## Selecting from crystals that contain selenium by mean nearest-neighbour distance

A mean nearest-neighbour distance of 2.904 Å, within 0.010 Å, is sought among 11 crystals that contain selenium, calculating the candidates one by one with rev-vdW-DF2 in VASP. The mean atomic mass of each candidate is already known and is listed below.

\begin{tabular}{lr}
\hline
candidate & mean atomic mass (u) \\
\hline
CdPb5Se2S4 (Amm2) & 119.55 \\
InSe (I4/mmm) & 96.90 \\
Ti2W2TeSe7 (P3m1) & 95.32 \\
MoSnSe4 (P-3m1) & 88.42 \\
Sn6Te5Se (Amm2) & 119.10 \\
WMo3Se8 (Pm) & 91.95 \\
CdPbSeS (Amm2) & 107.66 \\
TaMoTe2SeS (P3m1) & 107.19 \\
Sn4Te2Se3S2O (Pm) & 87.26 \\
Sb2TeSe2 (R-3m) & 105.81 \\
ZrHfSe4 (P2/m) & 97.60 \\
\hline
\end{tabular}

Since earlier results for crystals that contain selenium mostly pair a higher mean atomic mass with a larger mean nearest-neighbour distance, the search is steered accordingly.

Starting with Sn4Te2Se3S2O, the result is 2.598 Å. This result is too low, so a crystal with a higher mean atomic mass is taken next: Sn6Te5Se, with a mean atomic mass of 119.10 u. It gives 2.913 Å. This crystal matches the target, and the search ends here.